The mean nearest-neighbour distance of EuAl3Ga (I-4m2) as a function of biaxial strain in the (001) plane: locating the target

For EuAl3Ga (I-4m2), we are looking for the biaxial strain in the (001) plane that gives a mean nearest-neighbour distance of 2.7003 Å within 0.0020 Å. Each run is a PBEsol calculation in VASP. The available settings are -2, -1, 0, +1 and +2 %, and nothing in between can be run.

At 0 %, the starting point, the result is 2.7084 Å. Our current value is too high, and stretching a crystal usually moves its atoms apart. That tells us which side to search, so the next setting was -2 %, giving 2.6933 Å. The linear estimate from the two most recent runs is about -1.1 %, so we went to the nearest available setting, -1 %. That gives 2.7011 Å. That is within the tolerance, so the search ends here after three runs.